For BiSbTe3 (single layer), we search for the biaxial strain in its plane that gives a film height of 7.442 Å, within 0.020 Å. Each run uses PBE+D3 in CP2K. The workflow accepts only 0, +1.5, +3 and +6 % as settings, so the answer has to come from this list.

At 0 %, the first calculation yields 7.500 Å. Our first run sits at an extreme setting, and its value comes out too high. Only settings on one side remain, so we try +3 % next, which gives 7.298 Å. Fitting a straight line to the last two runs puts the target near +0.9 %. We take +1.5 %, the closest setting, which yields 7.399 Å. The search ends without a match. The neighbouring settings 0 % and +1.5 % bracket 7.442 Å, yet both results miss the tolerance. +1.5 % comes closest at 7.399 Å, and linear interpolation between the two puts the target at about +0.9 %.